**Screening crystals that contain germanium for a required density**

The task is to find which of 16 crystals that contain germanium has a density of 8.785 g/cm³, within 0.300 g/cm³. The density is computed with PBE in GPAW, one candidate at a time.

For each candidate the mean atomic mass is known in advance. The values are as follows.

```
candidate,mean atomic mass (u)
TiNi6SiGe5 (P-6m2),61
Ge3Sb5 (P4mm),103
Ta4AlGeC2 (P-6m2),106
CdGeAs2 (I-42d),84
Ge2SiN4 (Imma),33
GeS (R3m),52
Zr2GeSn (P3m1),93
Y2SiGeO7 (Pm),36
FeCo2Ge (Heusler),62
Si3Ge2PbC2 (Pm),58
TaNbGeSe (P1),106
Sc2GeTe4 (I-4m2),96
GeSnC2 (R3m),54
Si5GeC6 (P3m1),24
SiGe2Pb (Cm),95
Si4GeSnO12 (C2),28
```

Earlier results for crystals that contain germanium show that those with a higher mean atomic mass mostly have a higher density. We use this to guide the choice of the next candidate.

1. Starting with Ge2SiN4, we obtain 5.628 g/cm³.
2. That is below the target, so the next candidate should have a higher mean atomic mass: FeCo2Ge, whose mean atomic mass is 62 u. It gives 8.631 g/cm³.

This crystal falls within the tolerance of the target, so the search ends with it.